**The work function of films with (010) faces that contain silicon and the search for a prescribed value**

A work function of 4.451 eV, within 0.030 eV, is to be found among 17 films with (010) faces that contain silicon. Calculations with PBEsol in VASP 6.6.1 are carried out for one candidate at a time.

Values of the mean nearest-neighbour distance are available from earlier calculations for all candidates and are summarised in the following table.

| candidate | crystal structure | film | mean nearest-neighbour distance (Å) |
|---|---|---|---|
| TiNiSi(010) | Pnma | 5.4 Å | 2.343 |
| TaWMo2Si8(010) | Cmm2 | 7.9 Å | 2.519 |
| PtIrSi2(010) | Pmc2_1 | 12.0 Å | 2.381 |
| WMo2Si6(010) | Immm | 7.8 Å | 2.525 |
| Ni3Pd2Si5(010) | – | 8 Å, Pd at the surface | 2.323 |
| TiSi2(010) | Fddd | 8.2 Å | 2.493 |
| HfMoSi(010) | Pnma | 3.5 Å | 2.464 |
| PdSi(010) | Pnma | 3.5 Å | 2.328 |
| TiWSi2(010) | – | 8 Å, W at the surface | 2.618 |
| TaNbW2Si8(010) | Cmm2 | 4.0 Å | 2.491 |
| SiGeSn2(010) | Fmm2 | 5.3 Å | 2.609 |
| Ni2SiGe(010) | P2_1/m | 10.1 Å | 2.271 |
| NiRuSiGe(010) | Pmn2_1 | 5.5 Å | 2.359 |
| CoNiSi2(010) | Pmn2_1 | 15.5 Å | 2.254 |
| PdPtSi2(010) | Pmc2_1 | 12.0 Å | 2.398 |
| TaWSi2Ge2(010) | Amm2 | 9.3 Å | 2.590 |
| ScCoSi(010) | Pnma | 7.9 Å | 2.370 |

The selection makes use of the observation, from earlier results for films with (010) faces that contain silicon, that a larger mean nearest-neighbour distance is mostly accompanied by a smaller work function.

As the first candidate, TiWSi2(010) is taken. Its work function comes out as 4.365 eV. A crystal with a smaller mean nearest-neighbour distance is needed because the last value is too low. The choice falls on TaWSi2Ge2(010) (mean nearest-neighbour distance 2.590 Å), which gives 4.342 eV. For TaWSi2Ge2(010), the result departs from the target instead of approaching it. The mean nearest-neighbour distance therefore cannot be the sole guide, and the search goes on. Since the value falls short of the target, a candidate with a smaller mean nearest-neighbour distance is chosen, namely TaWMo2Si8(010) (2.519 Å). The calculation yields 4.425 eV. This crystal meets the target of 4.451 eV within the tolerance and is thus the one that was sought. The search required three runs.